Selection among crystals that contain aluminium of a crystal with a prescribed minimum direct gap

It is asked which of 10 crystals that contain aluminium has a minimum direct gap of 3.700 eV, within 0.100 eV. The minimum direct gap is calculated with PBEsol in VASP 6.6.1 for one candidate at a time. From earlier calculations, the volume per atom is known for each of the candidates. The table below gives these values.

```
candidate	structure	volume per atom (Å³)
SrZrAl2O6	R32	10.19
Al2In2AsP3	R3m	23.46
AlInAu2S4	P222_1	21.93
Sc2AlInN4	C2/m	10.85
Al3Sb2P	P3m1	26.18
TiAl2O5	Cmc2_1	10.23
Al3As2P	P6_3mc	22.07
YAl2GaN4	P-42m	12.38
Li3AlH6	R-3	8.52
MgAl4SnO8	C2/m	10.55
```

The selection makes use of the observation, from earlier results for crystals that contain aluminium, that a larger volume per atom is mostly accompanied by a smaller minimum direct gap.

The calculation is first performed for Al3As2P, yielding a minimum direct gap of 1.784 eV.

This result is too low, so a crystal with a smaller volume per atom is taken next: Sc2AlInN4, with a volume per atom of 10.85 Å³. It gives 1.777 eV.

Against the expectation from the rule of thumb, the value for Sc2AlInN4 lies further from the target. It follows that the volume per atom is not all that matters, and further candidates are examined. Since the value falls short of the target, a candidate with a smaller volume per atom is chosen, namely SrZrAl2O6 (10.19 Å³). The calculation yields 3.567 eV.

To raise the result, a crystal with a smaller volume per atom is required, and Li3AlH6, with 8.52 Å³, is selected. It gives 3.677 eV.

This crystal meets the target of 3.700 eV within the tolerance and is thus the one that was sought. The search required four runs.